This section determines the biaxial strain in the (110) plane required for TiSiC2 (P-4m2) to reach a volume per atom of 12.116 Å³ within 0.020 Å³. All runs were performed in VASP 6.6.1 at the BLYP level. No settings other than -2, -1, 0, +1 and +2 % are accessible in the calculations.

Starting at 0 % gave 12.229 Å³. It is known that stretching a crystal usually gives it more volume. Because the current value is too high, −2 % was chosen next, and it yielded 12.011 Å³.

From a straight line through the last two points, the target is expected at approximately −1.0 %, so the nearest available setting, −1 %, was used next, giving 12.124 Å³. This lies within the tolerance, and the search was completed.